Among 15 crystals that contain sulfur, I looked for one with a band gap of 1.0 eV, within 0.1 eV, calculating one at a time with PBE+D3 in PySCF. Relaxation of the structures was done earlier, with PBE. The mean atomic mass was already known for every candidate, as listed below.

```
candidate     structure  mean atomic mass (u)
SiS2              I-42d                    31
CdS            wurtzite                    72
Cd3HgSe2S2           Pm                    95
Ag2GeS3          Cmc2_1                    64
LaCuSO           P4/nmm                    63
Hg4Te2SeS            Pm                   146
Cd3HgSe3S            Pm                   101
CdS         zinc blende                    72
Cd4Te2SeS            Pm                   102
Cd3HgS4              Pm                    83
Cd3HgSeS3            Pm                    89
Ag4GeCS6             Cm                    59
Ag2CS3           Cmc2_1                    54
KAuS5              Ibam                    57
Zn4Te2SeS            Pm                    78
```

To choose, I relied on what earlier results show for crystals that contain sulfur: where the mean atomic mass is higher, the band gap is mostly smaller. First up was Cd3HgS4, with a result of 0.6 eV. Since the result was too low, I moved to a crystal with a lower mean atomic mass, CdS (wurtzite) (72 u), and got 1.1 eV. That puts it within the tolerance, so I stopped the search with this crystal.